### Search over strain along [010] under uniaxial stress for the density of Ti2TaVO8 (P1)

Ti2TaVO8 (P1): the strain along [010] under uniaxial stress that gives a density of 5.694 g/cm³ within 0.006 g/cm³ is sought. Each run uses PET-OMat-S in UPET. The available settings are -3, -1.5, 0, +1.5 and +3 %, and no others can be run.

First run at +3 % gives 5.576 g/cm³. As stretching a crystal usually lowers its density, a value that is too low calls for a step toward +1.5 %. That run gives 5.604 g/cm³. Straight-line estimate: -3.3 %. Next run at -3 %, the nearest available, returns 5.696 g/cm³. This result is close enough to 5.694 g/cm³, and the search ends.